## Screening of crystals of four elements for a target band gap

Which of 15 crystals of four elements has a band gap of 1.99 eV within 0.20 eV? To answer this, the band gap was calculated candidate by candidate using PBE0 in VASP. Structural relaxation was carried out beforehand with PBEsol.

For all candidates, the mean atomic mass is already known and is given in the following table.

```json
[
  {"candidate": "Cs2NaInF6 (Fm-3m)", "mean atomic mass (u)": 51.8},
  {"candidate": "Ba4GeTe4Se (R3m)", "mean atomic mass (u)": 121.1},
  {"candidate": "ScAl2GaO6 (P-3m1)", "mean atomic mass (u)": 26.5},
  {"candidate": "BaC2S2N2 (C2/c)", "mean atomic mass (u)": 36.2},
  {"candidate": "Ca2TaBiO6 (P2_1/c)", "mean atomic mass (u)": 56.6},
  {"candidate": "Mg4SiSnO8 (F-43m)", "mean atomic mass (u)": 26.6},
  {"candidate": "ZrTiPb2O6 (R3m)", "mean atomic mass (u)": 64.9},
  {"candidate": "Al6Sb2As3P (C2)", "mean atomic mass (u)": 55.1},
  {"candidate": "AlGa3Sb3As (R3m)", "mean atomic mass (u)": 84.5},
  {"candidate": "LaYV2O8 (I-4m2)", "mean atomic mass (u)": 38.1},
  {"candidate": "AlInAg2Se4 (I-4)", "mean atomic mass (u)": 84.2},
  {"candidate": "MgSc4CdSe8 (F-43m)", "mean atomic mass (u)": 67.7},
  {"candidate": "Zn4TeSeS2 (P3m1)", "mean atomic mass (u)": 66.5},
  {"candidate": "ZrTiNi2Sn2 (P-4m2)", "mean atomic mass (u)": 82.3},
  {"candidate": "Zn3Hg3Te4Se2 (Cm)", "mean atomic mass (u)": 122.2}
]
```

The choice of candidates relied on earlier results for crystals of four elements, in which the band gap is mostly smaller where the mean atomic mass is higher. Starting with BaC2S2N2, the band gap comes out as 5.79 eV. Too high. Moving to a higher mean atomic mass, the next candidate is AlGa3Sb3As (84.5 u), which yields 1.45 eV. From a straight line through the previous two results, the target corresponds to a mean atomic mass of about 78.5 u. ZrTiNi2Sn2, at 82.3 u, is nearest among those left. Its result is 1.37 eV. ZrTiNi2Sn2 moved the result away from the target. The mean atomic mass thus does not fully govern the outcome, and the search was continued. Since the value falls short of the target, Zn4TeSeS2 was taken next because of its lower mean atomic mass of 66.5 u. The result is 2.00 eV. The result matches the target of 1.99 eV within the tolerance, so this is the crystal sought.